The task is to find the share of F replaced by Cl at which the volume per atom of CsF (rock salt) reaches 38.061 Å³, within 0.700 Å³. Each run is a PBEsol calculation in Quantum ESPRESSO. The workflow accepts 0, 25, 50, 75 and 100 % as settings and no others.

A first calculation at 0 % gives 26.274 Å³.

Only settings on one side of the first run remain, since that run sat at the end of the range and fell below the target. Running 25 % gives 31.107 Å³.

A straight line through the last two runs reaches the target at about 61 %. The nearest available setting is 50 %, which gives 35.008 Å³.

From the last two runs, a linear estimate places the target at about 70 %. At 75 %, the nearest setting available, the result is 38.196 Å³.

That lies within the tolerance, which ends the search.